Goal for WMo3Te5Se3 (P3m1): find the biaxial strain in the (0001) plane that gives a density of 8.14 g/cm³, to within 0.04 g/cm³. Runs are done in VASP 6.6.1 at the rev-vdW-DF2 level. We can set up runs at -3, -1.5, 0, +1.5 and +3 % and at no other setting.

Run 1, at -3 %, yields 8.31 g/cm³. So far the value is too high. Known from physics: stretching a crystal usually lowers its density. Next run uses 0 % and gives 7.93 g/cm³. Drawing a straight line through the two latest results points to roughly -1.7 %. At -1.5 %, the nearest setting, the value is 8.12 g/cm³. Close enough to 8.14 g/cm³. Stopped after three runs.